For NbVO5 (Cm), the mean nearest-neighbour distance should come to 1.7947 Å, within 0.0020 Å, and the task is to find the biaxial strain in the (001) plane that does this. Calculations are made with PBEsol in VASP. For reference, the settings that can be run are -1.5, 0, +1.5 and +3 %. Values in between cannot be computed directly.

First run: at +1.5 %, the value is 1.7805 Å.

So far the result is too low. It is known that stretching a crystal usually moves its atoms apart. That points to +3 % as the next setting, and it gives 1.7936 Å. That is close enough to the target of 1.7947 Å, and the search stops after two runs.